# The mean nearest-neighbour distance of ScS (rock salt) as a function of biaxial strain in the (110) plane

For ScS (rock salt), we search for the biaxial strain in the (110) plane that gives a mean nearest-neighbour distance of 2.6076 Å within 0.0009 Å. The runs use r2SCAN in GPAW 26.7.0. Calculations are available only at -1.5, 0, +0.75 and +1.5 %.

The first run, at -1.5 %, gives 2.5661 Å. The current result is too low. It is known that stretching a crystal usually moves its atoms apart. The search therefore moves to 0 %, which gives 2.6051 Å. The value moved the right way but not far enough. Going on to +0.75 % gives 2.6074 Å. This is within the tolerance of the target, so the search stops.